The question addressed here is at which strain along [1-100] under uniaxial stress the volume per atom of ZrTiVN3 (P3m1) reaches 10.158 Å³, within 0.008 Å³, and it is answered by r2SCAN calculations in VASP 6.6.1. Calculations are available only at -1.6, -0.8, 0, +0.8 and +1.6 %, so the answer can be given only in terms of these settings.

The search begins at 0 %, where the calculation yields 10.079 Å³. The value obtained so far is too low, and since stretching a crystal usually gives it more volume, the next run was placed at +1.6 %, which gave 10.156 Å³. Since this agrees with the target of 10.158 Å³ within the tolerance, no further runs are needed.